Objective: a lattice parameter c of 5.0842 Å ± 0.0100 Å for GaN (wurtzite), reached by adjusting the pressure. Method: PBEsol, run in VASP 6.6.1. Only 0, 4, 8 and 16 GPa are available as settings for the runs.

Run 1 at 0 GPa: 5.1836 Å. Status: the value is too high. It is known that pressure usually shortens the lattice parameters. Setting 4 GPa lies on the side this indicates, and its result is 5.1490 Å. By a linear estimate the target lies at about 11.5 GPa. The nearest setting, 8 GPa, is run next and gives 5.1173 Å. Fitting a straight line to the last two results puts the target near 12.2 GPa. A run at 16 GPa, the nearest available setting, yields 5.0618 Å. Between 8 GPa and 16 GPa there is no further setting to try, and the target of 5.0842 Å sits between their results without either being close enough. The nearest value is 5.0618 Å, from 16 GPa. Interpolation between the two points puts the target at about 12.8 GPa.